We want a crystal with a formation energy of -2.15 eV/atom, give or take 0.10 eV/atom, from a set of 14 crystals of space group C2. Each candidate gets its own SevenNet-l3i5 calculation in SevenNet 0.13.0. Earlier calculations give the mean nearest-neighbour distance for each candidate:

\begin{tabular}{lr}
\hline
candidate & mean nearest-neighbour distance (Å) \\
\hline
Ga2In3Sb5 & 2.7459 \\
SiGe3S8 & 2.1938 \\
Nb4As3P & 2.6052 \\
SiGeO4 & 1.6557 \\
K4ZrHfF12 & 2.2372 \\
TaNbCN & 2.2456 \\
HfSi2O6 & 1.6653 \\
TaNb5Al4Mo6 & 2.6151 \\
YScTi2O7 & 1.9039 \\
ZrTiSi3Ge & 2.6334 \\
Ga2In3As5 & 2.5527 \\
TiTaSi3Ge & 2.5808 \\
Ga3In2P5 & 2.4253 \\
Ga2In3P5 & 2.4480 \\
\hline
\end{tabular}

The choice is guided by earlier results for crystals of space group C2. There, crystals with a larger mean nearest-neighbour distance mostly had a higher formation energy. First up is Ga2In3Sb5, with a formation energy of -0.13 eV/atom. Since the result is too high, we turn to SiGe3S8, which has a smaller mean nearest-neighbour distance (2.1938 Å). It gives -0.35 eV/atom. The last result sits above the target. Next comes SiGeO4, with its smaller mean nearest-neighbour distance of 1.6557 Å, and it gives -2.19 eV/atom. This is the one. No further candidates are needed.